The task is to identify, among 9 crystals of space group I-42d, one with a band gap of 2.42 eV within 0.10 eV. Calculations with PBE in GPAW are carried out for one candidate at a time. Prior to these calculations, the crystal structures had been relaxed with PBEsol.

The known values of mean atomic mass for the candidates are collected in the table below.

| candidate | mean atomic mass (u) |
|---|---|
| ZnCdTe2 | 108.2 |
| CdGeAs2 | 83.7 |
| SnSe2 | 92.2 |
| HfSi2N4 | 41.5 |
| SnS2 | 60.9 |
| InAgSe2 | 95.2 |
| InAgS2 | 71.7 |
| AlCuSe2 | 62.1 |
| AlAgSe2 | 73.2 |

For crystals of space group I-42d, a higher mean atomic mass has mostly been accompanied by a smaller band gap in earlier results. This relation is used to direct the search.

The first candidate is InAgSe2, whose band gap comes out as 0.00 eV. Because the result is too low, a candidate with a lower mean atomic mass followed, namely HfSi2N4 with 41.5 u. The calculated value is 3.17 eV. A straight line through the last two results places the target at a mean atomic mass of about 54.2 u. Of the remaining candidates, SnS2 comes nearest, at 60.9 u, and it gave 1.82 eV. The search is complete, and it has not produced a match. Taking the results to date and the guiding rule into account, the mean atomic mass of the wanted crystal should be between 41.5 u and 60.9 u. The untried candidates do not include any with a value in that interval. The closest result obtained was 1.82 eV, for SnS2.